Screening crystals that contain germanium for a given volume per atom

The aim is to find which of 10 crystals that contain germanium has a volume per atom of 13.5 Å³, within 0.4 Å³. The volume per atom is calculated for one candidate at a time with MACE-MPA-0 in MACE. The table lists the mean atomic mass of the candidates, which is already available.

| candidate | structure | mean atomic mass (u) |
|---|---|---|
| Si3GeC2 | P2_1 | 30.2 |
| Mg4SiGeSn2O12 | R3 | 31.4 |
| MgGeN2 | I-42d | 31.2 |
| Ge2CO6 | C2 | 28.1 |
| PdSiGe | P4/nmm | 69.0 |
| BaGaGeH | P3m1 | 70.2 |
| GeSn2C | Pm | 80.5 |
| Ge5Te2SeS2 | I4mm | 76.1 |
| Pt6Si2Ge | P-62m | 144.4 |
| V4GeSnC4 | P3m1 | 44.3 |

Among crystals that contain germanium, a higher mean atomic mass has mostly gone together with a larger volume per atom in earlier results, and the choice was made accordingly. Starting with PdSiGe, the calculated volume per atom is 16.7 Å³. Since the value is too high, the next candidate should have a lower mean atomic mass. Mg4SiGeSn2O12 (31.4 u) is chosen and gives 10.4 Å³. A straight line through the last two results puts the target at a mean atomic mass of about 49.9 u. Of the crystals left, V4GeSnC4 comes nearest, at 44.3 u, and gives 13.4 Å³. With this result the search is complete: this crystal is the one required.